The task is to determine the biaxial strain in the (0001) plane that brings the minimum direct gap of In2SeS (P-6m2) to 0.509 eV within 0.030 eV. All runs use PBE+D3(BJ) in GPAW. Runs are available only at the following settings: -1.5, -0.75, 0, +0.75 and +1.5 %.

At +0.75 %, the first result is 0.370 eV. Too low. To establish the direction, the next run is at 0 %, which gives 0.500 eV. This satisfies the tolerance, so no further runs are needed. Total: two runs.